Among 12 crystals that contain gallium, which one has an effective electron mass of 0.280 mₑ, within 0.010 mₑ? We calculate the effective electron mass one candidate at a time with revTPSS in VASP 6.6.1. To start with, this is the minimum direct gap of each candidate from earlier calculations:

\begin{tabular}{lr}
\hline
candidate & minimum direct gap (eV) \\
\hline
AlGaCu2O4 (P-3m1) & 2.1 \\
AlGa2InO6 (R3) & 2.8 \\
ScAlGa2O6 (R3) & 3.8 \\
MgGaInO4 (R3m) & 2.2 \\
Al2GaBN4 (I-42m) & 3.0 \\
LuAlGa2O6 (R3) & 3.5 \\
Y2AlGa3N6 (Cm) & 1.8 \\
GaAlSb2 (R3m) & 0.6 \\
YAlGaN3 (Imm2) & 1.4 \\
Ga2CuPS2 (I-4m2) & 0.5 \\
AlGa4As5 (I-4) & 1.0 \\
GaInP2 (P-4m2) & 1.0 \\
\hline
\end{tabular}

Earlier results for crystals that contain gallium show that a larger minimum direct gap mostly goes with a larger effective electron mass, and we use that to pick the next candidate.

1. Our first pick is ScAlGa2O6. It comes out at 0.347 mₑ.
2. The value lies above the target. A crystal with a smaller minimum direct gap should help, so Al2GaBN4 (3.0 eV) is next, giving 0.388 mₑ.
3. The rule of thumb let us down with Al2GaBN4, whose result moved away from the target. The minimum direct gap is only part of the picture, and we continue. We're above the target, so we pick AlGaCu2O4, whose minimum direct gap of 2.1 eV is smaller. That gives 0.524 mₑ.
4. Contrary to the rule of thumb, AlGaCu2O4 ends up further from the target. Clearly more than the minimum direct gap matters, but the search continues. We're above the target, so we pick Ga2CuPS2, whose minimum direct gap of 0.5 eV is smaller. That gives 0.138 mₑ.
5. Since that is too low, Y2AlGa3N6, with a larger minimum direct gap of 1.8 eV, is next. Result: 0.286 mₑ.

So this is the crystal we were looking for.